The question is which of 8 films that contain niobium has a work function of 3.7 eV, within 0.1 eV. The work function is calculated with PBE in the unnamed plane-wave code, one candidate at a time. Each candidate has a known mean nearest-neighbour distance from previous calculations. The table shows these values.

```
candidate        crystal structure                    film  mean nearest-neighbour distance (Å)
Nb3VC2(11-20)                 P3m1                   7.7 Å                               2.0748
Nb2AlC(10-10)             P6_3/mmc                  10.8 Å                               2.3163
Nb3Re4Mo11(100)                  –  8 Å, Re at the surface                               2.5690
NbMnSi2Ge2(100)                  –  8 Å, Si at the surface                               2.5532
TaNbRu2(110)                P4/mmm                   4.3 Å                               2.6167
Zr2Nb3N5(11-20)                  –  8 Å, Zr at the surface                               2.1364
TiNb4N5(110)                I4/mmm                   6.6 Å                               2.1089
NbMnGe4(100)                  C2/m                   8.4 Å                               2.6362
```

The choice of candidate relies on earlier results for films that contain niobium. In those results, the work function is mostly larger where the mean nearest-neighbour distance is larger. For Nb3Re4Mo11(100), the first candidate, the work function is 4.4 eV. This lies above the target. Next is Nb2AlC(10-10), whose mean nearest-neighbour distance is smaller, at 2.3163 Å. Its result is 4.0 eV. From a straight line through the last two results, the mean nearest-neighbour distance should be about 2.1268 Å. Zr2Nb3N5(11-20), with 2.1364 Å, is the nearest one left. It gives 3.6 eV. The result is within the tolerance of the target. This crystal is the answer, found after three runs.